Calculations with r2SCAN+D3(BJ) in the unnamed code were used to find which of 10 crystals that contain bismuth has a density of states near the Fermi level of 0.48 states/eV per atom, within 0.03 states/eV per atom. We calculated one candidate at a time.

The following table reports, for each candidate, the mean nearest-neighbour distance obtained in earlier calculations.

| candidate | structure | mean nearest-neighbour distance (Å) |
|---|---|---|
| AuSn2Bi2 | C222 | 2.94 |
| K3Au3Bi2 | P-6m2 | 3.01 |
| BiI | zinc blende | 3.23 |
| LiMgBi | half-Heusler | 2.79 |
| BiI | rock salt | 3.33 |
| MgCuBi | half-Heusler | 2.73 |
| InBiTe2S | R3m | 2.91 |
| MgHgBi | half-Heusler | 3.00 |
| ScTaBi2Cl2 | P2/m | 2.66 |
| NbSi2Bi | P6_3mc | 2.54 |

Earlier results for crystals that contain bismuth show that those with a larger mean nearest-neighbour distance mostly have a higher density of states near the Fermi level. This trend guides the choice of candidates.

The first calculation, for MgHgBi, gave 0.55 states/eV per atom.

To lower the result, the next candidate needed a smaller mean nearest-neighbour distance. AuSn2Bi2, with 2.94 Å, gave 0.50 states/eV per atom.

It is therefore the crystal that was looked for. The search required two runs.